Among 12 crystals that contain chlorine, the one sought has a volume per atom of 22.85 Å³, allowing 0.60 Å³. Its volume per atom is obtained candidate by candidate with optB88-vdW in SIESTA. The mean atomic mass of each candidate is already known:

<table>
<tr><th>candidate</th><th>structure</th><th>mean atomic mass (u)</th></tr>
<tr><td>CrCl2</td><td>Pnn2</td><td>41.0</td></tr>
<tr><td>Ti2I2BrCl3</td><td>Pm</td><td>67.0</td></tr>
<tr><td>PbICl</td><td>Pnma</td><td>123.2</td></tr>
<tr><td>ZrHfCl6</td><td>P-31m</td><td>60.3</td></tr>
<tr><td>ZrTiCl6</td><td>P-31m</td><td>44.0</td></tr>
<tr><td>Ca2H2BrCl</td><td>P4mm</td><td>32.9</td></tr>
<tr><td>TiFeCl6</td><td>R3</td><td>39.6</td></tr>
<tr><td>SnPbCl6</td><td>Pmma</td><td>67.3</td></tr>
<tr><td>Cs5Br2Cl3</td><td>Immm</td><td>93.1</td></tr>
<tr><td>MnCl2</td><td>C2/m</td><td>41.9</td></tr>
<tr><td>Bi2Te2ICl</td><td>P3m1</td><td>139.3</td></tr>
<tr><td>GaCdS2Cl</td><td>P2/m</td><td>56.3</td></tr>
</table>

For crystals that contain chlorine, earlier results show that the volume per atom is mostly larger where the mean atomic mass is higher. This rule guides which candidate comes next.

For Cs5Br2Cl3, the first candidate, the calculation gives 43.75 Å³.

Since the result exceeds the target, Ca2H2BrCl follows, its mean atomic mass being lower at 32.9 u. The result is 17.92 Å³.

Linear estimate: a mean atomic mass near 44.4 u. The closest remaining candidate is ZrTiCl6, at 44.0 u, with a result of 24.93 Å³.

Joining the two latest results by a straight line points to a mean atomic mass of roughly 40.7 u. CrCl2, with 41.0 u, is nearest among those left and yields 22.05 Å³.

With the result too low, MnCl2 is chosen for its higher mean atomic mass of 41.9 u. It returns 22.51 Å³.

That value meets the target of 22.85 Å³, so this crystal is the one looked for.